### Finding a crystal of a chosen surface energy among films with (10-10) faces

Target: a surface energy of 0.83 J/m², within 0.10 J/m², among 13 films with (10-10) faces. Each candidate is calculated in turn with PET-MAD-S 1.6 in UPET 0.3.1.

The candidates and their mean nearest-neighbour distance, taken from earlier calculations:

```
candidate       crystal structure    film  mean nearest-neighbour distance (Å)
WSiC2(10-10)               P6_3mc   5.4 Å                                 1.84
IrTe2(10-10)            CdI2 type  13.6 Å                                 2.62
MoN(10-10)              NiAs type   5.0 Å                                 2.06
Mg5Au(10-10)                  R32   6.2 Å                                 2.78
ScAgGe(10-10)               P-62m   7.9 Å                                 2.68
PbSnS2(10-10)                R-3m   8.3 Å                                 2.66
SrCa2F6(10-10)              P-3m1   6.8 Å                                 2.24
Sc2VN3(10-10)               P-3m1   8.0 Å                                 2.03
Li3N(10-10)                P6/mmm  12.5 Å                                 2.01
GeSn(10-10)             NiAs type   6.7 Å                                 2.86
Pb3Te2S(10-10)              P-3m1  11.7 Å                                 2.98
TiTa2C3(10-10)              P-3m1   8.1 Å                                 2.06
Ta2NbN3(10-10)              P-62m   4.5 Å                                 2.00
```

The choice was guided by earlier results for films with (10-10) faces: where the mean nearest-neighbour distance is larger, the surface energy is mostly lower.

The search starts with WSiC2(10-10), for which a surface energy of 2.05 J/m² is obtained. The result is too high, so a crystal with a larger mean nearest-neighbour distance is taken next: SrCa2F6(10-10), with 2.24 Å. It gives 0.81 J/m². This crystal meets the target. The search was completed in two runs.